We seek the strain along [1-100] under uniaxial stress at which NaLiTa2O6 (R32) has a band gap of 2.921 eV, to within 0.007 eV, and determine it with PBE calculations in VASP 6.6.1. Only a discrete set of settings can be examined here, namely 0, +1.5, +3 and +4.5 %.

We begin at 0 % and obtain 2.953 eV. A value that is too high at the very edge of the range leaves only one side to search. Of the settings on that side, +3 % comes next. It gives 2.876 eV. A straight line through the last two runs reaches the target at about +1.2 %. The nearest setting available is +1.5 %, which gives 2.917 eV. The target of 2.921 eV is thus met within the tolerance, and the search ends.